### BaTi2PbO6 (Pmm2): finding the biaxial strain in the (100) plane that gives a chosen strain normal to the plane

The aim here is to find the biaxial strain in the (100) plane that gives BaTi2PbO6 (Pmm2) a strain normal to the plane of -1.63 %, within 0.20 %. I ran the calculations with MACE-MPA-0 in MACE. The available settings are -3, -1.5, +1.5 and +3 %. No runs are possible between or beyond these values.

The first run, at +1.5 %, gave -1.13 %.

At this point the result was too high. It is known that a crystal that is stretched in a plane usually gets thinner across it, and that told me which side to search on. The next setting was +3 %, with a result of -2.18 %. This search ended without a match. +1.5 % and +3 % are next to each other among the available settings, and their results enclose -1.63 %, yet both fall outside the tolerance. I record +1.5 % as the closest, with -1.13 %. Interpolating linearly between them puts the target at about +2.2 %.